# The pressure at which SnSiO4 (P2_1) attains a prescribed volume per atom

This section determines, by calculation with PBEsol in VASP, the pressure that gives SnSiO4 (P2_1) a volume per atom of 11.72 Å³ to within 0.10 Å³. At settings other than 0, 2.5, 5 and 7.5 GPa, no runs could be done.

Starting at 0 GPa, one obtains 14.69 Å³. It is known that pressure lowers the volume per atom. With the current value too high, the search therefore moves to 5 GPa, where the result is 11.69 Å³. This result is close enough to the target of 11.72 Å³, so the search stops here, after two runs in total. Interpolating between the calculated points, exactly 11.72 Å³ would be reached at about 4.95 GPa.